We want the pressure at which Ga3Au (Pm-3n) has a volume per atom of 17.51 Å³, give or take 0.10 Å³. I used vdW-DF-cx in SIESTA 5.4.2 to find it. The runs are limited to 0, 2.5, 5 and 10 GPa.

Starting at 0 GPa, I got 18.27 Å³. Right now the value is too high. Since pressure lowers the volume per atom, I moved to 2.5 GPa. The value there is 17.75 Å³. That step went the right way but not far enough. So I went further, to 5 GPa. It gives 17.17 Å³. The target of 17.51 Å³ lies between the results for 2.5 GPa and 5 GPa. These two are neighbouring settings. Neither result is within the tolerance. The closer one is 2.5 GPa, with 17.75 Å³. A straight line between the two results would reach the target at about 3.5 GPa.